The question addressed is at which strain along [0001] under uniaxial stress the mean nearest-neighbour distance of GaIn3P4 (R3m) reaches 2.521 Å, within 0.001 Å. This is answered by GFN1-xTB calculations in tblite. The choice of setting is confined to -1, 0, +1 and +2 %, as runs cannot be performed anywhere else.

A first run was made at 0 %, giving 2.517 Å. The value obtained so far is too low. Since stretching a crystal usually moves its atoms apart, the next run is made with +1 %, which gives 2.521 Å. The value is accepted, since it falls within the tolerance of the target. The search ends after two runs.